Finding the number of layers at which ZrS2 (CdI2 type) reaches a target electron affinity

Here the number of layers is varied until the electron affinity of ZrS2 (CdI2 type) comes to 5.729 eV, allowing 0.007 eV either way. Each run is an LDA calculation in GPAW. For the structures themselves, a relaxation with PBE+D3(BJ) was done first, and these calculations start from it. Of all the settings one might want, only 1, 2, 3 and 5 layers can actually be computed.

Starting at 5 layers, the calculation gives 5.787 eV. At an end of the range, the first value was too high. There is nothing further out to try, so the search steps inward to 3 layers, where the value is 5.764 eV. Still short of the target, though moving the right way, so I continued to 2 layers, which gives 5.732 eV. That is within tolerance of the target, so the search stops here.